# The maximum zone-centre phonon frequency without LO shift of crystals that contain hafnium and the selection of a candidate

The search covered 11 crystals that contain hafnium, and the aim was a maximum zone-centre phonon frequency without LO shift of 344.23 cm⁻¹, within 20.00 cm⁻¹. The maximum zone-centre phonon frequency without LO shift was obtained for each candidate in turn with MACE-MPA-0 in MACE 0.3.16.

Previous calculations supplied the volume per atom of all candidates, which are set out in the following table.

| candidate | volume per atom (Å³) |
|---|---|
| Hf3Co3SiGe2 (P-6) | 15.028 |
| LiLaHf3PbO9 (P3m1) | 14.255 |
| HfRuSn2O6 (I4/m) | 13.238 |
| HfTiWC (R3m) | 15.129 |
| HfTi2VO8 (Imm2) | 11.200 |
| Zr2HfSiS8 (P-4m2) | 20.549 |
| ZrHfSi2 (Pmc2_1) | 17.295 |
| Zr2HfSnO8 (P-4m2) | 11.653 |
| Hf3Nb2S10 (I4/mmm) | 19.575 |
| HfZnCu2Se4 (I-4) | 23.679 |
| ZrHf2Nb2N5 (R-3m) | 11.487 |

The selection was guided by earlier results for crystals that contain hafnium, in which the maximum zone-centre phonon frequency without LO shift was mostly lower where the volume per atom was larger.

1. The search began with HfRuSn2O6, which gave 735.52 cm⁻¹.
2. Too high a value led to Zr2HfSiS8, whose volume per atom of 20.549 Å³ was larger. The calculation gave 345.01 cm⁻¹.

This crystal was therefore the one sought, and the search ended after two runs.